Which of 14 crystals that contain bromine has a longitudinal speed of sound of 2.02 km/s, within 0.10 km/s? To answer this, the longitudinal speed of sound is computed with SevenNet-0, using SevenNet, for one candidate at a time. The table below lists the mean nearest-neighbour distance of each candidate, taken from earlier calculations.

\begin{tabular}{lrr}
\hline
candidate & structure & mean nearest-neighbour distance (Å) \\
\hline
RbZn2BBr2O3 & R32 & 1.9847 \\
Ba2Br2O & Cmmm & 2.9658 \\
Y4BrCl3O4 & I4mm & 2.5279 \\
Cs3Mg3Br5Cl4 & P-1 & 2.8251 \\
CsCdBr3 & cubic perovskite & 3.0410 \\
Cs3MgBr5 & I4/mcm & 3.0483 \\
CsRb3H2Br2 & I4/mmm & 3.3766 \\
Bi4IBr3O4 & Pm & 2.5047 \\
CaMgAsBr & Pmm2 & 2.6854 \\
La2C2BrN4Cl & P-1 & 1.8739 \\
Li8H6BrClO6 & Pm & 1.4727 \\
Na5Br4F & I4/mmm & 2.7129 \\
TlPbBr3 & Pnma & 3.1501 \\
Ca2AuBrO2 & R-3m & 2.3172 \\
\hline
\end{tabular}

Earlier results for crystals that contain bromine indicate that the mean nearest-neighbour distance and the longitudinal speed of sound mostly move in opposite directions. Candidates with a larger mean nearest-neighbour distance are therefore expected to have a lower longitudinal speed of sound.

For the first candidate, TlPbBr3, the calculated longitudinal speed of sound is 1.83 km/s.

This is too low, so the next candidate should have a smaller mean nearest-neighbour distance: CsCdBr3, with 3.0410 Å. It gives 2.96 km/s.

The value exceeds the target. The next choice is Cs3MgBr5, which has a larger mean nearest-neighbour distance of 3.0483 Å, and the calculation gives 1.93 km/s.

That result is within the tolerance, so this is the crystal that was sought.